For Sr2ZnPdSi6 (Cm), the pressure was sought at which the density equals 5.25 g/cm³, within 0.04 g/cm³. The answer was obtained from revPBE calculations in SIESTA. Calculations are restricted to the settings 0, 5, 10, 15 and 20 GPa, and no others can be run.

A value of 4.87 g/cm³ was obtained from the first run, at 10 GPa.

Because the result so far was too low and pressure raises the density, 20 GPa was chosen next. It gave 5.25 g/cm³. The tolerance is met by this value, so the search was concluded.